# Using the pressure to bring the lattice parameter b of ZrTiSi4 (Amm2) to a chosen value

We wanted to find the pressure at which ZrTiSi4 (Amm2) had a lattice parameter b of 3.54 Å, give or take 0.01 Å. For that we ran CHGNet 0.3.0 in the chgnet package. Only the settings 0, 4, 8 and 12 GPa are admissible for the calculations.

Our first try was at 0 GPa, which came out at 3.59 Å. At this point the value was too high. We knew that pressure usually shortens the lattice parameters, so we moved to 8 GPa, which gave 3.54 Å. This was close enough to 3.54 Å, so no further runs were needed.